Which of 11 films that contain antimony has an ionisation energy of 5.51 eV within 0.03 eV? Candidates calculated in turn with HSE06 using VASP 6.6.1. Before the runs, all structures had been relaxed with r2SCAN.

Known values of band gap from previous calculations, per candidate:

| candidate | crystal structure | film | band gap (eV) |
|---|---|---|---|
| Al4InSb4P(100) | I-4 | 9.6 Å | 0.904 |
| PtSbAs(001) | P2_13 | 6.2 Å | 0.634 |
| In3Sb2As(010) | Imm2 | 6.8 Å | 0.943 |
| Al4GaSb5(100) | Imm2 | 8.7 Å | 1.359 |
| Ga2InSb3(100) | I-4m2 | 4.4 Å | 1.355 |
| AlGa4Sb5(100) | Imm2 | 8.7 Å | 1.278 |
| Ga4BSb2As3(11-20) | R3m | 4.0 Å | 1.962 |
| CdSb(010) | Pbca | 8.3 Å | 1.219 |
| InSb(10-10) | wurtzite | 11.9 Å | 1.132 |
| Al2Ga3Sb5(100) | Imm2 | 4.3 Å | 1.805 |
| NaSbO3(11-20) | R-3 | 8.0 Å | 3.629 |

For films that contain antimony, earlier results give a trend: where the band gap is larger, the ionisation energy is mostly higher. The choice of candidates follows this.

Run 1, PtSbAs(001): ionisation energy 5.15 eV.

To bring the result up, In3Sb2As(010) is calculated next, with a larger band gap of 0.943 eV. It gives 5.15 eV.

This is too low, so the next candidate has a larger band gap: AlGa4Sb5(100), with 1.278 eV. It gives 5.00 eV.

AlGa4Sb5(100) moved the result away from the target, against the rule of thumb. Band gap does not decide alone. Search continues. To bring the result up, Al2Ga3Sb5(100) is calculated next, with a larger band gap of 1.805 eV. It gives 5.40 eV.

From the last two results, linearly, target at band gap ≈ 1.950 eV. Ga4BSb2As3(11-20) comes closest with 1.962 eV and gives 5.52 eV.

Accepted as the crystal looked for. Total: five runs.